# YSb (rock salt): volume per atom controlled by pressure

We look for the pressure that brings the volume per atom of YSb (rock salt) to 27.097 Å³, within 0.100 Å³, using PBEsol calculations in VASP. Only the settings 0, 2, 4 and 6 GPa are available for runs.

Starting at 6 GPa, the result is 26.456 Å³.

So far the value is too low, and pressure lowers the volume per atom. Hence the next run uses 4 GPa. Result: 27.094 Å³. That is within the tolerance. The search stops here, after two runs.